Uniaxial stress of SrHgPBr (Pmm2) as a function of strain along [010] under uniaxial stress

The question addressed here is at which strain along [010] under uniaxial stress the uniaxial stress of SrHgPBr (Pmm2) comes to −0.9 GPa within 0.1 GPa. Calculations with PBE+D3(BJ) in the unnamed plane-wave code provide the answer. Calculations are available only at the settings -2, -1, +1 and +2 %.

Starting at +2 %, the calculation returns 1.0 GPa. It is known that more stretching needs more tensile stress. As the result so far is too high, the search moves to −1 %, where the value is −0.5 GPa. By a linear estimate through the last two points, the target lies at about −1.8 %. The next run therefore uses −2 % and gives −0.9 GPa. The result therefore matches the target of −0.9 GPa within the tolerance, and no further runs are needed.